Search for the biaxial strain in the (010) plane that brings the volume per atom of Ta2WMoC4 (Amm2) to 11.29 Å³, within 0.05 Å³. The values are calculated with PET-OMat-S in UPET 0.3.1. The set of possible settings is fixed. It consists of -3, -1.5, 0, +1.5 and +3 %.

At 0 %, the first run gives 11.00 Å³. Because stretching a crystal usually gives it more volume and the current value is too low, the next setting to try is +1.5 %. This yields 11.26 Å³. The tolerance is met. The search stops here.